**Screening crystals that contain rhenium by density**

Target: a density of 13.22 g/cm³, within 0.30 g/cm³. The candidates are 8 crystals that contain rhenium. Their density is calculated one by one with PET-OMAD-S in UPET.

Each candidate's mean atomic mass is given in the following table.

| candidate | mean atomic mass (u) |
|---|---|
| Ba2CaReS6 (I4/m) | 69 |
| LuRe6Sn6 (P6/mmm) | 154 |
| ReSi (P2_13) | 107 |
| ReWO6 (P4/mbm) | 58 |
| RuRe (WC type) | 144 |
| HfVRe (Imma) | 139 |
| ReWO6 (Cmmm) | 58 |
| Sr2LiReO6 (P4/mmm) | 46 |

The candidates are crystals that contain rhenium. For such crystals that contain rhenium, earlier results link a higher mean atomic mass with a higher density in most cases. The choice relies on this link.

RuRe is calculated first. Its density is 17.13 g/cm³. This lies above the target. The search moves to a lower mean atomic mass. The candidate is ReSi (107 u), and it gives 13.20 g/cm³. This crystal is the one sought. The search ends.